**TaW2MoS8 (P3m1): finding the strain along [1-100] under uniaxial stress for a given volume per atom**

Find the strain along [1-100] under uniaxial stress that brings the volume per atom of TaW2MoS8 (P3m1) to 17.52 Å³ within 0.03 Å³. Calculations use PBE+D3(BJ) in VASP 6.6.1. The available settings are -1.5, 0, +1.5 and +3 %. Runs cannot be performed anywhere else.

We start at 0 % and obtain 17.70 Å³.

At present the value is too high. It is known that stretching a crystal usually gives it more volume, so the search moves to -1.5 %. This gives 17.53 Å³. This falls within the tolerance, which ends the search.